**Tuning of the change in volume per atom of NbO2 (rutile) by pressure**

At which pressure does the change in volume per atom of NbO2 (rutile) come to -0.7 %, within 0.1 %? This is answered by r2SCAN calculations carried out in VASP. Calculations can be carried out only at 2, 4, 6 and 8 GPa.

Starting at 8 GPa, the result is -2.9 %.

The opening run at the outermost setting gave too low a value. The search was accordingly continued on the only side left, with 6 GPa, for which -2.2 % was obtained.

A straight line through the last two runs reaches the target at about 1.7 GPa. The nearest available setting is 2 GPa, which gives -0.8 %.

Since the target is reached within the tolerance, the search is complete.

Listed below are all of the runs mentioned, in the order in which they were performed.

```
pressure (GPa)  change in volume (%)
8                               -2.9
6                               -2.2
2                               -0.8
```